We want the biaxial strain in the (11-20) plane at which Au (hcp) has a volume per atom of 17.135 Å³, to within 0.010 Å³. The runs use PBE+D3 in CP2K 2026.2. The available settings are -1.6, -0.8, 0, +0.8 and +1.6 %. There are no runs at any other setting.

The first run is at 0 % and gives 17.187 Å³.

We know that stretching a crystal usually gives it more volume. With the current value too high, that points to -1.6 %, and the run there gives 17.136 Å³. That meets the target of 17.135 Å³ within the tolerance, which ends the search.